We seek the strain along the line at right angles to a shortest lattice vector under uniaxial stress at which TaVGeS6 (single layer) attains a mean nearest-neighbour distance of 2.4065 Å to within 0.0005 Å, determining it through PBE calculations in GPAW. Only the settings 0, +1.5, +3 and +6 % are accessible to the calculations, which restricts the comparison to these points.

The first run, at +1.5 %, gives 2.4082 Å. Being too high, the value calls for a second run to find the direction, and at 0 % this yields 2.4090 Å.

The last two results, joined by a straight line, point to a setting of about +4.7 %. The nearest one, +6 %, gives 2.3993 Å. The target lies between the results at +1.5 % and +6 %, so the next run is made at +3 %, in between, and gives 2.4067 Å. The result is therefore close enough to the target, and the search concluded after four runs.

The following table gathers all of the runs just described, kept in their original sequence.

```
strain (%)	mean nearest-neighbour distance (Å)
1.5	2.4082
0	2.4090
6	2.3993
3	2.4067
```